**Which pressure gives Zn3HgS4 (Pm) the wanted minimum direct gap**

The question for Zn3HgS4 (Pm) is which pressure gives a minimum direct gap of 3.105 eV within 0.010 eV. Runs with PBE0@PBE in GPAW settle it. Before these calculations, all structures were relaxed with a different method, PBEsol. Calculations can be done at 0, 1.5, 3, 4.5 and 6 GPa only, which sets the resolution of the answer.

The first run, at 0 GPa, gives 2.978 eV. Run one was made at the edge of the available settings. Its value was too low, which leaves settings on one side only. Setting 1.5 GPa comes next and gives 3.042 eV.

From the last two runs, a linear estimate gives 3.0 GPa. At 3 GPa, the closest available setting, the result is 3.099 eV. With this, the target is met and the search is complete.

Table of runs to date, in the order performed:

| pressure (GPa) | minimum direct gap (eV) |
|---|---|
| 0 | 2.978 |
| 1.5 | 3.042 |
| 3 | 3.099 |